Using MACE 0.3.16 with MACE-MPA-0+D3(BJ), we search for the biaxial strain in the (001) plane giving Cs2Sn2I3Br3 (Pmmm) a density of 4.21 g/cm³, within 0.01 g/cm³. Runs can only be done at -1.5, -0.75, 0, +0.75 and +1.5 %.

At 0 %, the first result is 4.31 g/cm³. It is known that stretching a crystal usually lowers its density. As the current value is too high, the search moves to +1.5 % and obtains 4.20 g/cm³. This lies within the tolerance of the target, so the search ends after two runs.